# The mean nearest-neighbour distance of ScAlP2 (P3m1) as a function of pressure

At what pressure is the mean nearest-neighbour distance of ScAlP2 (P3m1) equal to 2.374 Å, within 0.002 Å? We settle this with LDA calculations in CP2K. Keep in mind that the runs are limited to 0, 1, 2 and 4 GPa.

We start at 0 GPa and get 2.393 Å. The current value is too high. From physics, pressure usually brings the atoms closer together, so the search moves on to 1 GPa. The result is 2.383 Å. A linear estimate from the last two points puts the target near 1.9 GPa, so we run at 2 GPa, the closest setting, and get 2.374 Å. This lands close enough to 2.374 Å, and we stop.